The question is at which share of Y replaced by Ga the band gap of Y2Sc3N5 (C2/m) reaches 1.07 eV, within 0.05 eV. Calculations with PBEsol in VASP answer it. No runs can be made at settings other than 0, 25, 50, 75 and 100 %.

The search starts at 0 %. The result is 0.00 eV. The first run used a setting at one end of the range. Its result was too low. Only settings on one side now remain. The next run uses 50 %. It gives 0.51 eV. The last change helped but fell short. The next setting, 100 %, lies further in the same direction. It gives 1.05 eV. The target of 1.07 eV is met within the tolerance. The search stops here.